## Selecting among crystals that contain tin by shear modulus

Which of 8 crystals that contain tin has a shear modulus of 22.4 GPa, within 3.0 GPa? To answer this, the candidates are calculated one at a time with optB86b-vdW in VASP.

For each candidate, the volume per atom is already known from earlier calculations. The following table gives these values.

```
candidate	structure	volume per atom (Å³)
Ba2TiSnO6	Fm-3m	13.48
BaSnO3	cubic perovskite	14.26
Ca3SnO	Pm-3m	22.03
SnSb	rock salt	29.11
Sr3SnO	Pm-3m	26.91
SnBi	rock salt	31.50
PtSn2	fluorite	22.97
ThSn3	Cu3Au type	26.43
```

Among crystals that contain tin, the volume per atom and the shear modulus mostly move in opposite directions. So a larger volume per atom points to a lower shear modulus. This guides the next choice.

The first calculation is for ThSn3. Its shear modulus is 32.7 GPa.

The value is too high. So the search moves to a larger volume per atom. The next candidate is SnSb (29.11 Å³), which gives 26.4 GPa.

By a linear estimate, the target needs a volume per atom of about 30.81 Å³. Among the remaining crystals, SnBi is closest (31.50 Å³). It gives 22.7 GPa.

This is the crystal that was looked for. The search ends here.